### Finding the pressure that gives GaIn3As2P2 (Amm2) a prescribed minimum direct gap

Calculations with PBE+D3(BJ) in GPAW 26.7.0 are used to determine the pressure at which the minimum direct gap of GaIn3As2P2 (Amm2) equals 0.241 eV, within 0.007 eV. All structures used here had been relaxed beforehand, with PBEsol. Calculations can be carried out at the following settings only: 0, 0.5, 1 and 2 GPa.

At 0 GPa, the calculation yields 0.167 eV. A result that is too low was obtained at the extreme setting used first. Hence only the settings on the remaining side need be considered. With 0.5 GPa, the value 0.205 eV is found. Drawing a straight line through the two most recent results places the target at about 0.97 GPa. The calculation is carried out at 1 GPa, the setting closest to this, giving 0.243 eV. The required value, 0.241 eV, is reproduced within the tolerance, and the search is concluded.